Finding the biaxial strain in its plane that gives MoSeS (single layer) a target mean nearest-neighbour distance

This entry searches for the biaxial strain in its plane at which MoSeS (single layer) has a mean nearest-neighbour distance of 2.456 Å, within 0.002 Å. All runs use r2SCAN in GPAW 26.7.0. Runs are available only at 0, +1.5, +3 and +6 %.

At 0 %, the first run gives 2.444 Å. Current value: too low. It is known that stretching a crystal usually moves its atoms apart. That points to +3 %, which gives 2.467 Å.

A straight line through the last two runs reaches the target at about +1.6 %. The nearest setting available is +1.5 %. It gives 2.455 Å. That is close enough to 2.456 Å. Search done after three runs.